### Screening of crystals that contain nitrogen by estimated Vickers hardness

To find an estimated Vickers hardness of 10.6 GPa within 0.3 GPa among 15 crystals that contain nitrogen, the candidates are calculated one by one with PBEsol in the unnamed code. Earlier calculations give the formation energy of each candidate, listed in the following table.

| candidate | structure | formation energy (eV/atom) |
|---|---|---|
| Ga5AsP3N | Imm2 | -0.288 |
| Ga2In3N5 | Imm2 | -0.191 |
| AlGa2In3N6 | P3m1 | -0.342 |
| Al3P2N | Cmc2_1 | -0.780 |
| B2PN | Cm | -0.494 |
| Ga3InN4 | P3m1 | -0.382 |
| AlGa2N3 | Imm2 | -0.870 |
| GaIn3N4 | Pm | -0.109 |
| Ga2InN3 | Imm2 | -0.358 |
| GaN | wurtzite | -0.588 |
| GeSn2N4 | P2_1/m | 0.133 |
| AlIn5N6 | P3m1 | -0.181 |
| InN | wurtzite | 0.002 |
| AlIn4N5 | R3m | -0.210 |
| Ga2InN3 | I-4m2 | -0.343 |

For crystals that contain nitrogen, earlier results indicate that the formation energy and the estimated Vickers hardness mostly move in opposite directions: a higher formation energy tends to accompany a smaller value of estimated Vickers hardness. The choice of candidates follows this.

1. The first candidate is InN, with an estimated Vickers hardness of 8.1 GPa.
2. Because the result is too low, GaIn3N4 is calculated next. Its formation energy of -0.109 eV/atom is lower, and it yields 9.3 GPa.
3. The last two results, joined by a straight line, point to a formation energy of about -0.229 eV/atom. AlIn4N5, with -0.210 eV/atom, is the closest remaining candidate and gives 8.7 GPa.
4. The result for AlIn4N5 moved away from the target, against the rule of thumb, so the formation energy does not account for everything. The search continues. To raise the value, the next candidate is Ga5AsP3N, with a lower formation energy of -0.288 eV/atom. Its result is 8.2 GPa.
5. The value for Ga5AsP3N departs from the expected trend and moves away from the target. This shows that the formation energy is not the sole influence. The search continues. To raise the value, the next candidate is Ga3InN4, with a lower formation energy of -0.382 eV/atom. Its result is 13.0 GPa.
6. A straight line through the previous two results reaches the target at a formation energy of about -0.335 eV/atom. Calculating AlGa2In3N6, the closest remaining candidate at -0.342 eV/atom, gives 10.7 GPa.

This is the crystal that was looked for, and the search ends.